**Finding the share of Ni replaced by Li at which MgInNi2 (I4/mmm) attains a target volume per atom**

Calculations with Quantum ESPRESSO at the PBE level were used to find the share of Ni replaced by Li for which the volume per atom of MgInNi2 (I4/mmm) lies within 0.200 Å³ of 14.636 Å³. Only a fixed set of settings could be run, namely 0, 25, 50, 75 and 100 %.

The first run, at 100 %, gave 18.930 Å³. Since the first result, taken at the outermost setting, was too high, only one direction was left to explore. The next run used 50 % and returned 15.970 Å³.

The last two runs, joined by a straight line, point to about 27 %. I therefore calculated at 25 % and obtained 15.375 Å³. Going further in the same direction, to 0 %, gave 14.772 Å³. With this value inside the tolerance, I ended the search, having made four runs.